## Screening of crystals of four elements for electronic permittivity

The search seeks, among 10 crystals of four elements, one with an electronic permittivity of 4.635 to within 0.100, calculating each candidate in turn with PBEsol in the unnamed code.

From earlier calculations, the candidates have the following minimum direct gaps.

| candidate | structure | minimum direct gap (eV) |
|---|---|---|
| GaPSe2S2 | C2 | 1.8 |
| TaNbAg2O6 | R-3 | 1.5 |
| AgCSN | R3m | 2.5 |
| Mg2ZnC3N6 | C2/m | 3.2 |
| CaTi2PbO6 | Pmm2 | 2.7 |
| LuYIn2O6 | Imm2 | 2.1 |
| Ca2HfTiO6 | P4/mmm | 1.9 |
| La2ZnSiO6 | R-3 | 4.4 |
| Ba2TiSnO6 | Amm2 | 2.7 |
| ScAl2InN4 | P3m1 | 1.6 |

In earlier results for crystals of four elements, those with a larger minimum direct gap mostly showed a lower electronic permittivity. Candidates are chosen with this in mind. Calculation begins with ScAl2InN4, whose electronic permittivity is 5.966. Too high, so the search turns to a larger minimum direct gap, choosing AgCSN (2.5 eV), which gives 3.804. A straight line through the last two results puts the target at a minimum direct gap of about 2.2 eV. Of those left, LuYIn2O6 comes nearest (2.1 eV) and gives 4.645. The search ends here, as this crystal fulfils the requirement.